Crystals that contain manganese: search for a given maximum atomic spin moment

To find which of 13 crystals that contain manganese reaches a maximum atomic spin moment of 1.90 μB within 0.10 μB, we ran PBE calculations in CP2K 2026.2, one candidate at a time. The volume per atom of each candidate was already known from earlier calculations and is listed below.

```
candidate              volume per atom (Å³)
Li2MnSn (Heusler)                      17.3
VMnO4 (Cmmm)                            9.8
Mn2TeS (P-6m2)                         20.2
MnRu2Si (Heusler)                      13.0
BaSrMn2O6 (P4/mmm)                     12.1
MnNi2Sn (Heusler)                      14.3
NbVMn (Imma)                           14.2
TaMnH (Amm2)                           10.6
Sr2MnSnO6 (P-3m1)                      14.9
Mn2TeSe (P4/mmm)                       22.6
MnS2 (Pnnm)                            14.5
MnAuSi (half-Heusler)                  18.1
Ba2MnSnO6 (P-3m1)                      16.2
```

Among crystals that contain manganese, a larger volume per atom had mostly gone with a larger maximum atomic spin moment in earlier results, and we chose candidates accordingly. The first candidate was MnAuSi, and its maximum atomic spin moment came out as 4.21 μB. Since the result was too high, we chose TaMnH, with a smaller volume per atom (10.6 Å³). Its result was 1.87 μB. This crystal met 1.90 μB, which ended the search after two runs.